## Adjusting strain along [111] under uniaxial stress to reach a target transverse strain for Al (fcc)

This section describes a search for the strain along [111] under uniaxial stress at which the calculated transverse strain of Al (fcc) equals -0.516 % within 0.060 %. All runs used PET-OMAD-S as implemented in UPET. Runs are available at -2, -1, +1 and +2 % and at no other settings.

At -1 %, the calculated value is 0.295 %. Given that a crystal that is stretched in one direction usually shrinks across it, and that the value found so far is too high, the search continues at +2 %. The result there is -0.515 %. With the target of -0.516 % now matched within the tolerance, the search ends after two runs.